This search looks among 8 crystals that contain tungsten for a formation energy of -1.1285 eV/atom within 0.0800 eV/atom. Candidates are taken one by one, and each is calculated with PBEsol in Quantum ESPRESSO. For all candidates, the mean atomic mass is known in advance:

| candidate | structure | mean atomic mass (u) |
|---|---|---|
| Ta2W | Fmmm | 181.91 |
| VW2N3 | Immm | 76.77 |
| WSO6 | P4mm | 38.99 |
| ZrNb3WC5 | R3m | 61.38 |
| Ti2WCN2 | Imm2 | 53.27 |
| MgWO4 | P2/c | 45.36 |
| HfWO4 | Pmmm | 71.05 |
| TiWSiC | R3m | 67.95 |

Among crystals that contain tungsten, a higher mean atomic mass has mostly gone with a higher formation energy in earlier results. This guides which candidate to try next. The search begins with WSO6, for which the formation energy is -1.3866 eV/atom. Because the last result is too low, the next choice is Ti2WCN2, a crystal with a higher mean atomic mass (53.27 u). It gives -1.1643 eV/atom. With this result inside the tolerance, the search stops here, after two runs.